Task: find the pressure at which the lattice parameter c of SrZnOsO4 (I4mm) reaches 12.534 Å, within 0.010 Å. We answer this with PET-OMat-S calculations in UPET 0.3.1. Pick the setting from this list: 0, 1.5, 3 and 6 GPa. Other values cannot be run.

The search starts at 0 GPa, with a result of 12.796 Å. The value so far is too high. Since pressure usually shortens the lattice parameters, we move to 1.5 GPa. It gives 12.723 Å. A straight line through the last two runs reaches the target at about 5.4 GPa. The nearest available setting is 6 GPa. It gives 12.528 Å. This lies within the tolerance. The search took three runs.